This section looks for the pressure that gives MgCu4Sn (F-43m) a mean nearest-neighbour distance of 2.52 Å, allowing a tolerance of 0.01 Å. The calculations were carried out with PET-MAD-S 1.6 in UPET 0.3.1. In practice, runs were possible at the following settings and no others: 0, 4, 8 and 16 GPa.

The first run, at 0 GPa, gives 2.61 Å. It is known that pressure usually brings the atoms closer together. As the result up to this point was too high, this pointed towards 8 GPa, which gave 2.55 Å. Since the last step did not go far enough, the next run was at 16 GPa, further on. The result is 2.51 Å. Since this is within the tolerance, the search stopped at this point, having taken three runs.